The question was at which share of Si replaced by C the density of Si (diamond) came to 3.261 g/cm³, within 0.060 g/cm³. This was answered by Tersoff calculations in LAMMPS 22 Jul 2025. Only the settings 0, 37.5, 62.5, 87.5 and 100 % were available for runs.

Run 1 was made at 100 % and gave 3.519 g/cm³.

The first run had used a setting at one end of the range, and its result was too high. Only settings on one side were left, so 62.5 % came next. It gave 3.272 g/cm³. That met the target within the tolerance. The search was closed after two runs.